# Setting the biaxial strain in the (0001) plane to obtain a target mean nearest-neighbour distance for Mo4Te2Se3S3 (P3m1)

In this exercise we ask at which biaxial strain in the (0001) plane the mean nearest-neighbour distance of Mo4Te2Se3S3 (P3m1) reaches 2.5125 Å, within 0.0010 Å. We answer the question with PBE+D3(BJ) calculations in GPAW. You are limited to the settings 0, +0.8, +1.6 and +2.4 %, and no runs can be made at values in between.

A first run at +2.4 % gives a value of 2.5263 Å. Since the value is too high and stretching a crystal usually moves its atoms apart, there is no need to test settings on the other side. The next run, at +0.8 %, produces 2.5148 Å.

The result improved but did not reach the target, so we continue to 0 %, where the calculation gives 2.5093 Å. Since 0 % and +0.8 % are neighbouring settings and neither of their results comes within the tolerance of the target, there is nothing left to try, even though the target of 2.5125 Å lies between them. We therefore record +0.8 %, with 2.5148 Å, as the closest setting, and note that linear interpolation puts the target at about +0.47 %.